GaInGe2Te5 (P3m1): mean nearest-neighbour distance against biaxial strain in the (0001) plane

Question: at which biaxial strain in the (0001) plane does the mean nearest-neighbour distance of GaInGe2Te5 (P3m1) reach 2.9126 Å, within 0.0010 Å? Calculations with rev-vdW-DF2 in VASP answer it. Settings are limited to 0, +0.75, +1.5 and +2.25 %.

First run at 0 %: 2.8882 Å. Stretching a crystal usually moves its atoms apart. With the current value too low, the next setting is +0.75 %, which yields 2.8965 Å. A straight line through the two latest runs hits the target at about +2.20 %. At +2.25 %, the nearest available setting, the result is 2.9130 Å. That is close enough to the target of 2.9126 Å, and the search stops after three runs.

For reference, here are all runs described above, in the order they were made:

```
strain (%)  mean nearest-neighbour distance (Å)
0                                        2.8882
0.75                                     2.8965
2.25                                     2.9130
```